Which of the 8 crystals of space group R3m has a band gap of 2.196 eV, within 0.100 eV, is found by calculating candidates in turn with LDA in Quantum ESPRESSO. The geometries come from an earlier relaxation with PBEsol.

The candidates, with their known mean atomic mass:

| candidate | mean atomic mass (u) |
|---|---|
| GaBN2 | 27.14 |
| Zn2SeS | 60.45 |
| AlIn3P4 | 61.92 |
| AlInSbP | 73.63 |
| AlIn3As4 | 83.89 |
| NaNbO3 | 32.78 |
| AlIn3N4 | 53.43 |
| NaCNO | 16.25 |

In earlier results for crystals of space group R3m, the mean atomic mass and the band gap mostly move in opposite directions: a higher mean atomic mass, a smaller band gap. This trend guides the search among the candidates.

Zn2SeS is calculated first and gives 1.286 eV.

To raise the result, AlIn3N4 is taken next, with a lower mean atomic mass of 53.43 u. It gives 0.160 eV.

The result for AlIn3N4 moved away from the target, against the rule of thumb. The mean atomic mass is therefore not all that counts. The search continues. To raise the result, GaBN2 is taken next, with a lower mean atomic mass of 27.14 u. It gives 2.849 eV.

Fitting a straight line to the last two results gives a mean atomic mass of roughly 33.52 u. Of those left, NaNbO3 (32.78 u) is nearest, and its value is 2.232 eV.

This crystal meets the target 2.196 eV within the tolerance, so it is the one sought. The search ends after four runs.